Search over 12 crystals that contain hafnium for an effective electron mass of 0.948 mₑ within 0.030 mₑ. Method: PBEsol in CP2K 2026.2, one candidate per run. Band gap for each candidate, from earlier calculations:

```
candidate   structure  band gap (eV)
HfO2         I4_1/amd           4.45
Hf2GeSnO8          Pm           2.44
HfSn2N4        P2_1/m           0.79
HfSiO4          P-3m1           4.22
Zr2HfGeO8        Amm2           2.47
ZrHf2TiO8          Pm           3.05
HfSn2N4            Pm           0.81
Ca2ZrHfO6        I4/m           3.94
BaSrZrHfO6     P4/nmm           3.34
Hf2SiGeO8        P2/m           1.68
NaLaHf2O6       I-42m           4.05
KHf2BiO6        I-42m           2.01
```

The choice is guided by earlier results for crystals that contain hafnium: a larger band gap mostly means a larger effective electron mass. The first run, for NaLaHf2O6, gives 0.914 mₑ. Below the target, so a larger band gap is needed: HfSiO4, at 4.22 eV, gives 0.930 mₑ. So this crystal is the one sought.